Using VASP and PBEsol, we sought the strain along [111] under uniaxial stress at which the Fermi velocity of ZrCu (CsCl type) comes to 3.037 ×10⁵ m/s, with a tolerance of 0.005 ×10⁵ m/s. Runs are available only at 0, +1.5, +3 and +4.5 %.

First result: 3.072 ×10⁵ m/s, at 0 %.

Since the first run was already at an end of the range and came out too high, all remaining settings lie on one side. +3 % is next and gives 3.005 ×10⁵ m/s.

From a straight line through the last two runs, the estimate is +1.6 %. The run at +1.5 %, nearest to it, gives 3.039 ×10⁵ m/s.

The result is within tolerance, which ends the search after three runs.